Among 9 crystals of space group P6_3/mmc that contain oxygen, we seek one whose electronic permittivity equals 3.18 within 0.10. The electronic permittivity is computed with PBEsol in VASP, for a single candidate per run. Previous calculations provide the band gap of all candidates, and we summarise them in the table that follows.

| candidate | band gap (eV) |
|---|---|
| K3Mo2IO7 | 2.809 |
| AlInO3 | 2.265 |
| YAlO3 | 3.605 |
| SrO | 2.565 |
| GaAgO2 | 0.697 |
| K3Mo2ClO7 | 3.317 |
| LaLuO3 | 3.111 |
| LiAlO2 | 3.908 |
| LiTaO2 | 1.897 |

Among crystals of space group P6_3/mmc that contain oxygen, a larger band gap mostly goes with a lower electronic permittivity, as earlier results show. We use this to choose which candidate to calculate.

The first calculation, for AlInO3, gives 3.95. The value exceeds the target. A candidate with a larger band gap is SrO (2.565 eV), and its result is 3.43. The last two results, on a straight line, point to a band gap of roughly 2.709 eV. Among those left, K3Mo2IO7 is closest (2.809 eV). Result: 3.15. That meets the target of 3.18, so the search stops with this crystal.